## Finding the pressure that gives TiSi2 (Fddd) a wanted Young's modulus

We want the Young's modulus of TiSi2 (Fddd) to be 340.48 GPa, within 3.00 GPa, and vary the pressure to get there. The calculations use PBEsol in VASP. Only the following settings can be run: 0, 4, 8 and 12 GPa.

Run 1 is at 0 GPa. It gives 286.14 GPa. First run: extreme setting, value too low. Only the settings on one side remain, so 8 GPa comes next. Result: 324.28 GPa.

A linear estimate through the two latest runs points to about 11.4 GPa. Taking the nearest setting, 12 GPa, we obtain 341.45 GPa. This is within the tolerance, so the search stops here.